Among 14 crystals of space group R3, a crystal with a formation energy of -2.114 eV/atom, within 0.090 eV/atom, was sought. Candidates were calculated one after another using PBEsol in ABINIT.

For each candidate, volume per atom was available from earlier calculations and is shown here.

\begin{tabular}{lr}
\hline
candidate & volume per atom (Å³) \\
\hline
Al3GaO6 & 8.81 \\
LuYAl2O6 & 11.07 \\
Ru4Si3Sn & 14.00 \\
Ru4Si3Ge & 13.21 \\
ScAl2GaO6 & 9.54 \\
Li2HfMoO6 & 11.09 \\
Li2ZrTeO6 & 10.77 \\
Li2TiMoO6 & 10.36 \\
Mg2TiGeO6 & 9.94 \\
Li2ZrMoO6 & 11.14 \\
Na2NbBiO6 & 12.51 \\
Li2NbVO6 & 9.92 \\
ScGaIn2O6 & 11.66 \\
Al3InO6 & 9.45 \\
\hline
\end{tabular}

Earlier results for crystals of space group R3 showed that those with a larger volume per atom mostly had a higher formation energy. This guided the choice of candidates.

1. The search began with Ru4Si3Ge, whose formation energy came out as -0.591 eV/atom.
2. The result was above the target, so the next candidate had a smaller volume per atom. This was Li2TiMoO6 (10.36 Å³), which gave -2.447 eV/atom.
3. The last two results, joined by a straight line, suggested a volume per atom of about 10.87 Å³. The next run was therefore for Li2ZrTeO6, at 10.77 Å³, and gave -2.135 eV/atom.

This crystal was within the tolerance of the target, and the search ended after three runs.